The task is to find the pressure at which the density of AlGa2Sb3 (Imm2) reaches 5.028 g/cm³, within 0.030 g/cm³. Each run is a PBE calculation in VASP. Only the settings 0, 1.5, 3, 4.5 and 6 GPa are supported for runs.

At 0 GPa, the first run yields 4.892 g/cm³. The result is too low, and because pressure raises the density, the search moves to 1.5 GPa. This run gives 5.040 g/cm³. The target of 5.028 g/cm³ is met within the tolerance after two runs.